# The strain along [11-20] under uniaxial stress required for a prescribed volume per atom in GaAlN2 (P3m1)

This search targets a volume per atom of 11.019 Å³ (within 0.008 Å³) for GaAlN2 (P3m1) by varying the strain along [11-20] under uniaxial stress. All runs use PET-MAD-S 1.6 in UPET 0.3.1. For this question I was limited to -1, 0, +1 and +2 %.

A first calculation at 0 % results in 10.900 Å³. At this point my result was too low. It is known that stretching a crystal usually gives it more volume, so the next setting I chose was +1 %, and it yielded 10.959 Å³.

A straight line through the last two runs reaches the target at about +2.0 %. The nearest available setting is +2 %, which gives 11.014 Å³. This is close enough to 11.019 Å³ to meet the tolerance, and I stopped there.